Search over the share of N replaced by C for Ta4Nb2N3 (Cm), target lattice parameter b 9.11 Å, tolerance 0.01 Å. Method PBEsol, program VASP. The calculations can be done at 0, 33.3, 66.7 and 100 % and at no other settings.

Initial setting 66.7 %. Result: 9.24 Å. With the value too high and only one run so far, the next run is at 100 %. It gives 9.31 Å.

A straight line through the last two runs reaches the target at about 5 %. Nearest available setting 0 %: 9.10 Å. The target was 9.11 Å, and this result is within tolerance. Done.